The question is at which thickness of a film with (11-20) faces the electron affinity of Cd4As2S (P3m1) reaches 4.251 eV, within 0.040 eV. Calculations with PBEsol in the unnamed code provide the answer. Only the settings 4.4, 6.7, 8.9 and 11.1 Å can be examined, as the runs are restricted to these values.

The first calculation, at 6.7 Å, gives 4.170 eV.

To learn how the value responds, a second run at 4.4 Å follows the first, too low, result. It gives 3.505 eV.

The value moved away from the target, and the search therefore turns to 8.9 Å, on the opposite side, yielding 4.273 eV.

This is close enough to the target of 4.251 eV, and the search ended after three runs.